One of 12 crystals of space group R3m is to be found whose band gap is 2.654 eV, to within 0.080 eV. HSEsol calculations in VASP 6.6.1 treat one candidate at a time. Relaxation of the structures was done first, with PBE.

Already known for every candidate is its mean atomic mass:

\begin{tabular}{lr}
\hline
candidate & mean atomic mass (u) \\
\hline
MgSiN2 & 20.1 \\
Cd2TeSe & 107.8 \\
Al5AsP4 & 33.4 \\
SrSnS3 & 60.5 \\
Mg2AsCl & 39.7 \\
Hg2TeSe & 151.9 \\
TiSiC2 & 25.0 \\
Zn2TeSe & 84.3 \\
GaInN2 & 53.1 \\
VTlC2 & 69.8 \\
CdHgTeSe & 129.9 \\
Al4BAs5 & 49.3 \\
\hline
\end{tabular}

The choice uses a trend from earlier results for crystals of space group R3m: where the mean atomic mass is higher, the band gap is mostly smaller.

For Hg2TeSe, the first candidate, the band gap is 0.000 eV.

The value falls short of the target, so the choice moves to a lower mean atomic mass. MgSiN2 (20.1 u) gives 2.639 eV.

This is the crystal sought, and the search stops here after two runs.